## Finding a crystal with a target elastic constant C44 among crystals that contain nitrogen

I ask which of 9 crystals that contain nitrogen has an elastic constant C44 of 184.9 GPa, within 5.0 GPa, and calculate the elastic constant C44 one candidate at a time with RPBE in VASP 6.6.1. The table gives the volume per atom of every candidate, as obtained in earlier calculations.

```
candidate,structure,volume per atom (Å³)
CrN,rock salt,9.247
ZrN,rock salt,12.322
HfN,rock salt,11.854
ScN,rock salt,11.791
AlN,rock salt,8.562
Ti4C3N,Pm-3m,10.210
Nb4C3N,Pm-3m,11.485
WN2,P-6m2,9.786
MgSiSbN,P3m1,20.694
```

Since earlier results for crystals that contain nitrogen mostly pair a larger volume per atom with a lower elastic constant C44, I use the volume per atom to pick which candidate to try.

For the first candidate, WN2, the calculation gives 222.4 GPa. With the result above the target, I move to Nb4C3N, whose volume per atom of 11.485 Å³ is larger. The calculation gives 146.4 GPa. A straight line through the last two results puts the target at a volume per atom of about 10.624 Å³. Of the remaining candidates, Ti4C3N (10.210 Å³) comes closest and gives 182.4 GPa. This crystal matches the target of 184.9 GPa within the tolerance, so it is the one I was looking for. The search took three runs.